The basal-plane lattice thermal conductivity at 300 K of AlN (wurtzite) should come to 462.7 W/(m K), within 6.0 W/(m K). I searched for the pressure that does this, using PET-OMAD-S+D3(BJ) in UPET. Keep in mind that the settings are limited to 0, 5, 10 and 20 GPa.

I began with a run at 0 GPa. It came out at 346.2 W/(m K).

My first run was at an end of the range. The value came out too low. That leaves settings on one side only, so I moved to 5 GPa. It gives 389.8 W/(m K).

Drawing a straight line through the last two points gives about 13.4 GPa. The closest I could run was 10 GPa, which gave 425.2 W/(m K).

A straight line through the last two runs reaches the target at about 15.3 GPa. The nearest available setting is 20 GPa. It gave 464.8 W/(m K).

This lies within the tolerance of the target. The search took four runs.